**Screening crystals that contain barium for a target maximum zone-centre phonon frequency without LO shift**

Which of 10 crystals that contain barium has a maximum zone-centre phonon frequency without LO shift of 526 cm⁻¹, within 20 cm⁻¹? The maximum zone-centre phonon frequency without LO shift is calculated with PBE in VASP, one candidate at a time.

Earlier calculations give the following values of bulk modulus for the candidates.

```
candidate   structure  bulk modulus (GPa)
BaZn4Si3       P4/mmm               64.60
BaSr3F8         Pm-3m               62.31
BaMgS2           R-3m               52.80
Ba2HfPbO6       Fm-3m              130.28
Ba2TaAlO6      P4/mmm              153.96
Ba2ZrO4        I4/mmm              106.28
BaAg2Se2       I4/mmm               47.70
Ba2Sn3PbO9     P4/mmm              137.72
BaLaGaO4         I4mm              112.85
BaTiO3            R3m               94.65
```

Among crystals that contain barium, those with a higher bulk modulus have mostly had a higher maximum zone-centre phonon frequency without LO shift in earlier results, and the search uses this as a guide.

1. Candidate 1 is Ba2Sn3PbO9, and the result is 693 cm⁻¹.
2. With the result too high, the search turns to a lower bulk modulus. Ba2ZrO4, with 106.28 GPa, gives 512 cm⁻¹.

The search ends here, since this crystal meets the target within the tolerance.